Which pressure gives ZrMoSiGe (Pmmm) a mean nearest-neighbour distance of 2.6659 Å, within 0.0020 Å? This is determined with rev-vdW-DF2 in CP2K. Runs are possible only at the following settings: 0, 3, 6 and 12 GPa.

Starting at 0 GPa gives 2.6800 Å.
The current value is too high. It is known that pressure usually brings the atoms closer together. The next setting is therefore 3 GPa, giving 2.6672 Å.
That is close enough to the target, so the search stops here.